**Screening crystals that contain aluminium for a target minimum direct gap**

Among 14 crystals that contain aluminium, one with a minimum direct gap of 1.250 eV, within 0.200 eV, is sought. Calculations with HSE06 in VASP are run one candidate at a time. Relaxation of the structures was done earlier, with PBE. The table below gives the mean atomic mass of each candidate, which is already known.

| candidate | structure | mean atomic mass (u) |
|---|---|---|
| AlGaSbAs | Pmm2 | 73.3 |
| AlInAsP | R3m | 61.9 |
| AlP | zinc blende | 29.0 |
| Al3InO6 | R3 | 29.2 |
| LaYAl2O6 | Imm2 | 37.8 |
| TaAlO4 | P-4m2 | 45.3 |
| AlIn2SbAs2 | I-4m2 | 88.0 |
| YAl2N3 | P-3m1 | 30.8 |
| AlN | WC type | 20.5 |
| Sc2AlInN4 | Cmmm | 36.0 |
| Al4AsP3 | R3m | 34.5 |
| Sc2AlGaO6 | R3 | 28.3 |
| Al7Sb3As4 | R3m | 61.0 |
| AlSbO4 | P3_221 | 35.5 |

We choose candidates using a trend in earlier results for crystals that contain aluminium. In these, the minimum direct gap is mostly smaller when the mean atomic mass is higher.

Al4AsP3 is the first candidate. It gives 3.042 eV. Too high. A crystal with a higher mean atomic mass is next. Al7Sb3As4 has 61.0 u and gives 1.252 eV. This crystal is the one we looked for. The search ends here.